This section searches 10 crystals of space group R-3m for one whose maximum zone-centre phonon frequency without LO shift is 134.1 cm⁻¹, within 20.0 cm⁻¹. Each candidate is calculated separately with MACE-MPA-0 in MACE 0.3.16. The table below lists the volume per atom of each candidate as obtained in earlier calculations.

```json
[
  {"candidate": "CsPd2O3", "volume per atom (Å³)": 19.426},
  {"candidate": "NbSiO4", "volume per atom (Å³)": 9.316},
  {"candidate": "CdGeN2", "volume per atom (Å³)": 16.715},
  {"candidate": "K4TeSe", "volume per atom (Å³)": 42.462},
  {"candidate": "Mg4CdO5", "volume per atom (Å³)": 10.415},
  {"candidate": "BePbS2", "volume per atom (Å³)": 18.766},
  {"candidate": "ZnPb6Se7", "volume per atom (Å³)": 28.375},
  {"candidate": "MgCuO2", "volume per atom (Å³)": 9.676},
  {"candidate": "In4AsP3", "volume per atom (Å³)": 21.667},
  {"candidate": "MgZnSe2", "volume per atom (Å³)": 20.047}
]
```

Previous results for crystals of space group R-3m show volume per atom and maximum zone-centre phonon frequency without LO shift varying in opposite directions in most cases, those with a larger volume per atom having a lower maximum zone-centre phonon frequency without LO shift. This was used to direct the search.

The first candidate is ZnPb6Se7, with a calculated maximum zone-centre phonon frequency without LO shift of 175.0 cm⁻¹. Since the result is too high, K4TeSe is chosen next for its larger volume per atom of 42.462 Å³. Its calculated value is 124.8 cm⁻¹. Its value lies within the tolerance, and it is thus the crystal sought.